Picking a crystal from crystals of four elements by its minimum direct gap

The task is to pick out, among 9 crystals of four elements, one with a minimum direct gap of 3.27 eV, within 0.10 eV. Each candidate is calculated in turn with optB86b-vdW in VASP.

The table below gathers the volume per atom of each candidate, taken from earlier calculations.

```
candidate,structure,volume per atom (Å³)
AlBSbP,P3m1,19.6
Li2MgZrO4,I-4m2,9.9
AlGaSbP,P3m1,24.7
Be2SiSnP4,I-4,18.3
MgScGaO4,R3m,11.4
ZrPtSe2S2,Pm,21.7
YScIn2N4,Pmm2,12.9
Sn4TeSeS2,Pm,27.3
Li2ScRhO4,P-3m1,12.2
```

Among crystals of four elements, the volume per atom and the minimum direct gap tend to move in opposite directions in earlier results, so a larger volume per atom points to a smaller minimum direct gap. This helps decide where to look. To start with, AlGaSbP is calculated and gives 0.25 eV. The value lies below the target. A smaller volume per atom is needed, and MgScGaO4, with 11.4 Å³, gives 3.26 eV. This result is close enough to the target of 3.27 eV, which makes this crystal the one sought.